**Search over biaxial strain in the (001) plane for a target volume per atom in YPtSb (half-Heusler)**

We looked for the biaxial strain in the (001) plane at which YPtSb (half-Heusler) has a volume per atom of 24.4 Å³, to within 0.1 Å³, using PBE in CP2K 2026.2. Only the settings -2, -1, 0, +1 and +2 % were available for the runs.

A first run was made at +2 % and gave 25.0 Å³. Because stretching a crystal usually gives it more volume and the last result was too high, the next setting followed directly: +1 %. Its run gave 24.7 Å³. From a linear estimate through the last two runs, the target lay at about 0.0 %. We ran the nearest available setting, 0 %, and got 24.4 Å³. With that, the target was met and the search was closed.